The task was to set the pressure so that TiAl (P4/mmm) had a Debye temperature of 569.81 K, within 1.00 K. Calculations with PBEsol in Quantum ESPRESSO answered it. We could run the calculations at 0, 2, 4, 6 and 8 GPa and at no other settings.

At 6 GPa, the first run gave 580.79 K. This was too high. With one run only, the direction was unknown. A run at 2 GPa gave 569.77 K. The target was 569.81 K, and this result fell within the tolerance. The search ended.